### Target maximum zone-centre phonon frequency without LO shift among crystals of space group Pmmm

Among 11 crystals of space group Pmmm, one with a maximum zone-centre phonon frequency without LO shift of 693 cm⁻¹ ± 20 cm⁻¹ is to be found. MACE-MPA-0 calculations in MACE 0.3.16 are made for one candidate at a time.

The candidates are listed with their known mean atomic mass.

<table>
<tr><th>candidate</th><th>mean atomic mass (u)</th></tr>
<tr><td>Zn2Pb2Te3Se</td><td>126</td></tr>
<tr><td>Ni2CuIr</td><td>93</td></tr>
<tr><td>MnCo3Pd2Pt2</td><td>104</td></tr>
<tr><td>Mn2Fe3Ni7</td><td>57</td></tr>
<tr><td>CoCu2Pt</td><td>95</td></tr>
<tr><td>Fe5Ni4Pt</td><td>71</td></tr>
<tr><td>BaSrZrRuO6</td><td>51</td></tr>
<tr><td>MnCo4Pd2Pt</td><td>87</td></tr>
<tr><td>Sn2Pb2Te3Se</td><td>139</td></tr>
<tr><td>Zn3Cd3Te5S</td><td>100</td></tr>
<tr><td>Zn3Pt3Si2</td><td>105</td></tr>
</table>

The candidates were chosen with the help of a trend seen in earlier results for crystals of space group Pmmm: where the mean atomic mass is higher, the maximum zone-centre phonon frequency without LO shift is mostly lower.

A first calculation for Ni2CuIr yields 227 cm⁻¹. Too low a value is found, so the search moves to a lower mean atomic mass. For BaSrZrRuO6, with 51 u, 714 cm⁻¹ is obtained. Following a straight line through the last two results, a mean atomic mass of about 53 u should fit. Mn2Fe3Ni7, with 57 u, is the nearest remaining and gives 272 cm⁻¹. Search outcome: no match. According to the guiding rule and the values computed so far, the wanted crystal should have a mean atomic mass in the range 51 u to 57 u. No candidate left untested falls within this range. The closest value, 714 cm⁻¹, was given by BaSrZrRuO6.